### Bi2TeO2 (I4/mmm): density against biaxial strain in the (100) plane

At which biaxial strain in the (100) plane does the density of Bi2TeO2 (I4/mmm) reach 9.466 g/cm³, to within 0.010 g/cm³? Calculations with SCAN+rVV10 in VASP answer this. The choice is restricted to 0, +0.8, +1.6 and +2.4 %.

A first run is made at +2.4 %. It gives 9.278 g/cm³. +0.8 % is tried next because the value so far is too low and stretching a crystal usually lowers its density. The result is 9.461 g/cm³. That meets the target of 9.466 g/cm³ within the tolerance, so no further runs are needed.